## Biaxial strain in the (0001) plane needed to reach a target density in GdZnTl (P6_3/mmc)

Using PBEsol in the unnamed code, we determine at which biaxial strain in the (0001) plane the density of GdZnTl (P6_3/mmc) comes to 10.56 g/cm³, within 0.01 g/cm³. For this question, results exist at -0.8, 0, +0.8 and +1.6 % only.

We begin at +0.8 %, where the calculation gives 10.40 g/cm³.

Because stretching a crystal usually lowers its density, a result that is too low tells us which side to search on. The next run uses 0 % and gives 10.48 g/cm³.

Drawing a straight line through the last two points gives about -0.80 % for the target. The nearest setting we can use is -0.8 %. It gives 10.55 g/cm³.

With 10.55 g/cm³ at -0.8 %, the target is met, and we stop after three runs.